### Determination of the strain along [001] under uniaxial stress at which SrS (rock salt) attains a target mean nearest-neighbour distance

The strain along [001] under uniaxial stress at which the mean nearest-neighbour distance of SrS (rock salt) reaches 3.0091 Å, within 0.0006 Å, was sought by calculations at the r2SCAN level with the unnamed plane-wave code. Runs are available at 0, +1, +2 and +3 % only.

A first calculation was made at +1 %, yielding 3.0174 Å. The first value lies above the target. To establish which way to proceed, a second run was carried out at +2 %. The result was 3.0134 Å. A linear estimate from the two most recent runs gives about +3.1 %. Since +3 % is the nearest available setting, it was used. The result was 3.0095 Å. The search was concluded at +3 %, where 3.0095 Å meets the target of 3.0091 Å. Altogether, three runs were needed.